My target is a longitudinal speed of sound of 3.760 km/s for NaCl (rock salt), with a tolerance of 0.090 km/s. I vary the share of Cl replaced by I and calculate each setting with PBEsol in VASP. I can only run calculations at the following settings: 0, 25, 75 and 100 %.

My first calculation was at 0 %. The result is 4.641 km/s. Since the first value, taken at one end of the available settings, was too high, the remaining candidates all lie on a single side. Next comes 25 %, and it gives 3.812 km/s. This result lies within the tolerance, and I ended the search at this point.